Calculations with HSE06@PBE in GPAW 26.7.0 were used to establish at which strain along [100] under uniaxial stress the band gap of CdHg2Te3 (C2) comes to 1.26 eV, with a tolerance of 0.01 eV. The crystal structures used here had previously been relaxed with PBE. Only the settings -1.5, 0, +1.5 and +3 % can be used for the runs.

At 0 %, the first calculation yielded 1.33 eV. A value above the target was obtained, and one run alone gives no direction, so -1.5 % was tried next, with the result 1.37 eV. A linear estimate from the last two results places the target near +2.6 %. The closest available setting is +3 %, which gave 1.26 eV. The required value of 1.26 eV is reproduced within the tolerance. No further settings were tried.